Among 8 sheets that contain zirconium, we look for an energy above the bulk of 0.289 J/m² within 0.004 J/m², running SevenNet-l3i5+D3(BJ) calculations in SevenNet for one candidate at a time. Earlier calculations provide the mean nearest-neighbour distance of each candidate, listed below.

```
candidate          form  mean nearest-neighbour distance (Å)
ZrNCl      single layer                               2.3475
ZrHfSe3S   single layer                               2.6128
Zr2BrN2Cl  single layer                               2.3751
ZrHf3S8    single layer                               2.5427
ZrSn3S8    single layer                               2.5750
ZrHf2S6    single layer                               2.5438
ZrHfS4     single layer                               2.5489
ZrHfSe2S2      2 layers                               2.5874
```

For sheets that contain zirconium, earlier results show that the energy above the bulk mostly rises with the mean nearest-neighbour distance, with a larger mean nearest-neighbour distance giving a higher energy above the bulk. This steers the search. The first candidate is ZrHfS4, and its energy above the bulk comes out at 0.384 J/m². The result is too high, so we move to a crystal with a smaller mean nearest-neighbour distance: Zr2BrN2Cl, with 2.3751 Å. It gives 0.289 J/m². After two runs, Zr2BrN2Cl gives 0.289 J/m² and meets the target.